Calculations with PET-MAD-S 1.6+D3(BJ), run in UPET 0.3.1, were used to find the share of Hg replaced by Cd that brings the volume per atom of MgHg2Te3 (I-4m2) to 34.16 Å³, allowing a deviation of 0.01 Å³. For this question the available runs cover 0, 25, 50, 75 and 100 % only.

The opening run is made at 0 % and comes out at 34.23 Å³. Too high at the extreme setting, so the next run moves inward. At 25 % the result is 34.16 Å³. This meets the target of 34.16 Å³ within the tolerance, and the search is complete.